# Picking a crystal from crystals of the CdI2 type by its density

This page records a search among 9 crystals of the CdI2 type for a density of 5.0 g/cm³ (tolerance 0.1 g/cm³). Calculations were done one by one with HSE06 in VASP 6.6.1. This table gives the mean atomic mass of each candidate, known before the search.

```
candidate  mean atomic mass (u)
HfS2                      80.87
BeBr2                     56.27
BeI2                      87.60
SnS2                      60.94
HfTe2                    144.56
ZrS2                      51.78
MnI2                     102.91
SnSe2                     92.22
ZrSe2                     83.06
```

Earlier results for crystals of the CdI2 type show that those with a higher mean atomic mass mostly have a higher density. I used this to guide the choice.

1. First candidate: BeI2, with 5.2 g/cm³.
2. Since the result is above the target, I picked ZrSe2, with a lower mean atomic mass of 83.06 u. Its result is 4.9 g/cm³.

That is close enough to 5.0 g/cm³, so the search ends with this crystal.